### Finding the strain along the line at right angles to a shortest lattice vector under uniaxial stress that gives TiSn3Se8 (single layer) a target electron affinity

The question is which strain along the line at right angles to a shortest lattice vector under uniaxial stress gives TiSn3Se8 (single layer) an electron affinity of 5.713 eV, within 0.004 eV. Runs at several settings with HSE06 in the unnamed code answer it. For reference, the available settings are -0.75, 0, +0.75 and +1.5 %, and no others.

A first run is made at 0 %. The result is 5.688 eV. The value is below the target, and a single run cannot tell the direction, so we try +0.75 % next. The result is 5.714 eV. The result meets the target within the tolerance, which ends the search after two runs.